This search covers 11 crystals of two elements. It looks for a volume per atom of 10.7 Å³, within 0.9 Å³. Each run is an RPBE calculation in GPAW for a single candidate. For each candidate, the mean atomic mass is already known. It is given below.

```
candidate    structure  mean atomic mass (u)
BaS          rock salt                    85
TaN          NiAs type                    97
GaF        zinc blende                    44
NbW          rock salt                   138
CuI        zinc blende                    95
CdTe       zinc blende                   120
CdS        zinc blende                    72
ScF3         ReO3 type                    25
AlN           wurtzite                    20
MoP            WC type                    63
CaO          rock salt                    28
```

Guide for the search: earlier results for crystals of two elements. In these, the volume per atom is mostly larger where the mean atomic mass is higher. First, CaO is tried. Its volume per atom is 14.6 Å³. Since the value is too high, AlN follows. Its mean atomic mass of 20 u is lower. The calculation gives 10.9 Å³. This crystal matches the target of 10.7 Å³. The search is complete after two runs.